We're looking among 13 crystals of space group P4/mmm that contain platinum for one with a net spin moment per atom of 2.097 μB, to within 0.080 μB. We work through them one by one, using PBEsol in FLEUR. From earlier calculations we already know the density of states near the Fermi level for every candidate. The table lists them.

| candidate | DOS within 0.2 eV of the Fermi level (states/eV per atom) |
|---|---|
| Mn4Co3Pt | 0.762 |
| MnFe3Pt2 | 0.864 |
| CoNi2Pt3 | 1.361 |
| Ag2PtIr | 1.170 |
| MnFePt6 | 0.806 |
| MnNi3Pt2 | 1.352 |
| Cu2PtRh | 1.337 |
| TiAgPt2 | 1.120 |
| Co2NiPt | 1.035 |
| Fe6NiPt | 0.980 |
| AlNi6Pt | 1.438 |
| Ni6PdPt | 1.594 |
| Co2NiPt4Ir | 1.554 |

For crystals of space group P4/mmm that contain platinum, a higher density of states near the Fermi level has mostly gone with a smaller net spin moment per atom in earlier results, so that's a useful guide here. We begin with AlNi6Pt and get a net spin moment per atom of 0.239 μB. Too low. Next is Mn4Co3Pt, whose density of states near the Fermi level is lower at 0.762 states/eV per atom, and it gives 2.107 μB. That's within the tolerance of the target, so we have found our crystal.